The question here is which pressure brings the change in volume per atom of Si3Ge2SnC2 (Pm) to -4.384 % within 0.400 %, and we address it with PET-OMAD-S in UPET. Runs were possible at 5, 10, 15 and 20 GPa and at no other settings, which limits the question to these points.

The first run, at 20 GPa, gives -13.171 %. With the first run at a limit of the range and its value too low, the search could move in one direction only. It turned next to 15 GPa, and the result was -10.659 %.

A straight line through the last two runs reaches the target at about 2.5 GPa. The nearest available setting is 5 GPa, which gives -4.283 %. This meets the target of -4.384 % within the tolerance, and the search stops.

The following table summarizes each of the runs described above, listed in the order they were made.

```
pressure (GPa)  change in volume (%)
20                           -13.171
15                           -10.659
5                             -4.283
```